The question here is which of 13 elemental crystals has an elastic constant C44 of 76.8 GPa, within 6.0 GPa, with the elastic constant C44 calculated for one candidate at a time at the vdW-DF-cx level in SIESTA 5.4.2.

As a starting point, the mean nearest-neighbour distance of every candidate is available from earlier calculations, and these values are given in the following table.

| candidate | mean nearest-neighbour distance (Å) |
|---|---|
| Sn (Pm-3m) | 3.0685 |
| Au (bcc) | 2.8334 |
| Sn (P6_3/mmc) | 2.8527 |
| Ti (fcc) | 2.8778 |
| Cu (fcc) | 2.5323 |
| Ti (bcc) | 2.7942 |
| W (bcc) | 2.7429 |
| Al (fcc) | 2.8520 |
| Ir (fcc) | 2.7177 |
| In (bcc) | 3.2658 |
| Co (fcc) | 2.4596 |
| Si (Pm-3m) | 2.5413 |
| Ag (bcc) | 2.8136 |

Earlier results for elemental crystals show that those with a larger mean nearest-neighbour distance mostly have a lower elastic constant C44, and this trend guided the choice of candidates.

Beginning with Sn (P6_3/mmc), one obtains an elastic constant C44 of 17.0 GPa. Since the target is undershot, the next candidate is Ir, whose mean nearest-neighbour distance is smaller at 2.7177 Å, and it returns 275.7 GPa. The linear estimate points to a mean nearest-neighbour distance of about 2.8215 Å, and among the crystals still available Ag, at 2.8136 Å, lies closest. It gives 72.9 GPa. This crystal is therefore the one that was sought, and the search ended there.